Finding the pressure at which the lattice parameter a of Tl4Pt (Im-3m) is 6.581 Å, within 0.009 Å, took several r2SCAN calculations in VASP, which I describe below. The settings open to us are 0, 1, 2, 3 and 4 GPa, and no other values can be run.

To begin with I tried 0 GPa, which gave 6.636 Å. Since the value was too high and pressure usually shortens the lattice parameters, the sensible next step was 1 GPa. It gave 6.583 Å. Since this lies within the tolerance, the search was complete after two runs.